### Choosing the pressure at which HfNbN2 (P-6m2) attains a required Fermi velocity

This section looks for the pressure at which the Fermi velocity of HfNbN2 (P-6m2) comes to 4.787 ×10⁵ m/s (to within 0.010 ×10⁵ m/s). The calculations use PBEsol in GPAW. A run may be requested at 0, 5, 10 and 15 GPa, but not at any other setting.

The first run, at 0 GPa, gives 4.713 ×10⁵ m/s. With the first run already at an end of the range and its value too low, there was just one direction left to go. Moving that way to 5 GPa gave 4.790 ×10⁵ m/s. The result falls within the tolerance, so no further runs are needed. In all, two runs were made.